### Screening crystals of space group Pm that contain phosphorus for a given formation energy

This section searches 13 crystals of space group Pm that contain phosphorus for a formation energy of -0.39 eV/atom within 0.02 eV/atom, calculating one candidate after another with PBEsol in ABINIT. Values of volume per atom for the candidates, from earlier calculations:

| candidate | volume per atom (Å³) |
|---|---|
| GaIn3SbP3 | 26.2 |
| Al3GaAs2P2 | 21.6 |
| Ga2In2AsP3 | 23.3 |
| Al2GaBP2N2 | 13.2 |
| Al3GaSbAs2P | 23.6 |
| Ga2Sb2AsP3 | 25.8 |
| Al2Ga2AsP3 | 20.9 |
| AlGa2BP2N2 | 13.4 |
| AlGa3As2P2 | 21.4 |
| AlGa3SbAs2P | 23.4 |
| AlGa2InSbP3 | 23.5 |
| Ga2In2SbAs2P | 26.0 |
| K2PNO6 | 17.1 |

Among crystals of space group Pm that contain phosphorus, a larger volume per atom has in earlier results mostly gone with a higher formation energy. The choice of candidates follows this rule. Ga2Sb2AsP3 is calculated first. Its formation energy is 0.01 eV/atom. The value is above the target, which calls for a smaller volume per atom. AlGa3As2P2, at 21.4 Å³, gives -0.39 eV/atom. The target of -0.39 eV/atom is met by AlGa3As2P2, at -0.39 eV/atom, after two runs.